Strain normal to the plane of In2AsP (R3m) as a function of biaxial strain in the (0001) plane

This section determines the biaxial strain in the (0001) plane at which In2AsP (R3m) has a strain normal to the plane of 0.5 %, within 0.1 %, using PET-OMat-S in UPET. Runs are restricted to -2, -1, +1 and +2 %, and no intermediate settings can be computed.

With the first setting, -2 %, the value is 1.1 %. So far the value is too high. Since a crystal that is stretched in a plane usually gets thinner across it, the next setting lies on the side that corrects this, and +1 % gives -0.5 %.

The last two runs, joined by a straight line, point to about -0.9 %. Taking the nearest setting, -1 %, gives 0.5 %. Since the result falls within the tolerance of the target, the search ends.

All runs described above are listed below in the order in which they were made.

```
strain (%)  normal strain (%)
-2                        1.1
1                        -0.5
-1                        0.5
```